## Solving for pressure: the lattice parameter c of Mg (hcp)

We look for the pressure that brings the lattice parameter c of Mg (hcp) to 5.09 Å within 0.01 Å, using PBEsol in VASP 6.6.1. Only 0, 0.5, 1 and 2 GPa are available as settings for the runs.

At 0 GPa, the first calculation yields 5.17 Å. We know that pressure usually shortens the lattice parameters. With the current value too high, this points to 0.5 GPa, which yields 5.15 Å. The last two runs, joined by a straight line, reach the target near 2.00 GPa. The run at 2 GPa, the nearest setting, returns 5.08 Å. That is close enough to the target 5.09 Å, and the search ends. It takes three runs in total.